Which of 11 crystals of space group P2_1/m has a band gap of 0.834 eV, within 0.100 eV? I calculated the band gap with LDA in Quantum ESPRESSO 7.5, one candidate at a time. The atomic positions and cells had been relaxed with r2SCAN+D3(BJ) before I ran these calculations.

Each candidate's mean atomic mass was available before the search:

```
candidate,mean atomic mass (u)
WMoTe4,131.70
ScHO2,19.49
Mo2TeSe2S,84.92
PtWTe4,148.22
AgCSN,41.49
W2SeS3,90.47
AgCNO,37.47
ReWS4,83.05
ZrSe3,82.03
ZrS3,46.85
HfS3,68.67
```

For crystals of space group P2_1/m, earlier results show a clear tendency: a higher mean atomic mass mostly comes with a smaller band gap. I let this guide the choice.

The first candidate is ScHO2, and its band gap comes out as 3.943 eV. The result is above the target, so I picked WMoTe4, whose mean atomic mass is higher at 131.70 u. It gives 0.000 eV. Since the value is too low, I chose W2SeS3, with a mean atomic mass of 90.47 u, which is lower. The result is 0.874 eV. That value is what I was looking for, so the search ends with this crystal.